Which of 17 crystals that contain germanium has a density of 3.041 g/cm³, within 0.300 g/cm³? We calculate the density with LDA in VASP 6.6.1, one candidate at a time. We already have the mean atomic mass for all candidates, as listed below.

```
candidate    structure  mean atomic mass (u)
KGe3P3          Pmc2_1                    50
WMoSi2Ge2         C2/m                    80
Ru4Si3Ge            R3                    70
CoNiSiGe          P4mm                    55
ZrHfSiGeO8         P-1                    42
Ca4GeBr4         P-43m                    61
SiGe7               Cm                    67
Si3GeO8            R3m                    24
GeTe          wurtzite                   100
Hf2Ge2SeS         P4mm                   102
BaAlGeH           P3m1                    59
Ga2FeMoGe2       P-4m2                    73
Ti3Ir3Si2Ge      P-62m                    94
Si14GeSn         P-42m                    37
ZrGeO4            Pmmn                    38
Ge2Sb2S5            Cm                    61
Ti3Co3Si2Ge      P-62m                    50
```

Earlier results for crystals that contain germanium show that those with a higher mean atomic mass mostly have a higher density. We use this to guide the choice of the next candidate. For Si3GeO8, the first candidate, the calculated density is 2.223 g/cm³. The value lies below the target. We therefore choose a crystal with a higher mean atomic mass, namely ZrGeO4 (38 u), which gives 6.166 g/cm³. Too high. The next choice is Si14GeSn, with a lower mean atomic mass of 37 u, and it yields 2.936 g/cm³. Since this is close enough to 3.041 g/cm³, we have found the crystal and stop here after three runs.